The task is to find, among 9 crystals of space group Imm2, a crystal whose mean nearest-neighbour distance is 2.95 Å. A deviation of 0.04 Å is allowed. The calculations use PBEsol in VASP, one crystal after another.

The mean atomic mass is known in advance for each crystal. Here are the values.

| candidate | mean atomic mass (u) |
|---|---|
| Si4SnC | 40.5 |
| Ga2MoB2 | 51.4 |
| Si5Ge | 35.5 |
| InSbTe2Se | 114.2 |
| Zr2NbCN2 | 52.6 |
| AlIn2SbN2 | 67.7 |
| Pb3TeSeS | 143.4 |
| Mn3FeNiPd3 | 74.8 |
| KCrBiO3 | 58.0 |

Among crystals of space group Imm2, a higher mean atomic mass mostly goes with a larger mean nearest-neighbour distance. This is known from earlier results, and it guides our choice. First we calculate Ga2MoB2. This gives 2.03 Å. We are too low. A crystal with a higher mean atomic mass should help. Pb3TeSeS has 143.4 u and gives 3.00 Å. We are too high. A crystal with a lower mean atomic mass should help. Mn3FeNiPd3 has 74.8 u and gives 2.60 Å. The value is below the target. The next candidate should have a higher mean atomic mass. We take InSbTe2Se, whose mean atomic mass is 114.2 u. The result is 2.96 Å. The search ends here, since this crystal is the one we looked for.